We are given 15 crystals that contain tin and wish to find one whose band gap lies within 0.08 eV of 1.64 eV. The band gap is computed for a single candidate at a time, with rev-vdW-DF2 in VASP 6.6.1.

From earlier calculations, the formation energy of each candidate is already known, as listed below.

| candidate | structure | formation energy (eV/atom) |
|---|---|---|
| Sn6N | P-31c | 0.21 |
| CdSnS2 | R3m | -0.41 |
| BaSnO2 | P4/nmm | -1.89 |
| Cd4SnTe4S | R3m | -0.34 |
| MgGe2SnO4 | I4mm | -1.61 |
| WSnO5 | Pmc2_1 | -1.78 |
| SnPb3Te2Se2 | Pm | -0.43 |
| Ta2Ge2SnC | P3m1 | 0.35 |
| WSnSe2S2 | P3m1 | -0.34 |
| SnPbBr4 | C2/m | -1.07 |
| W3SnSe8 | Imm2 | -0.30 |
| Ge5Sn3Se8 | P1 | -0.33 |
| NbSn2BiO6 | R3 | -1.85 |
| WSnSeS3 | P3m1 | -0.42 |
| Zr2WSnS8 | P3m1 | -1.09 |

Earlier results for crystals that contain tin show that those with a higher formation energy mostly have a smaller band gap. We use this to guide the choice.

The first candidate is CdSnS2, whose band gap comes out at 0.82 eV.

The target has not been reached, and so the next choice is Zr2WSnS8, with a lower formation energy (-1.09 eV/atom). This gives 0.00 eV.

The value for Zr2WSnS8 lies further from the target than before. The formation energy is evidently not all that counts, and we proceed. Since the value is too low, we choose BaSnO2, with a lower formation energy of -1.89 eV/atom, and obtain 1.69 eV.

This is the crystal that meets the target of 1.64 eV, and we stop after three runs.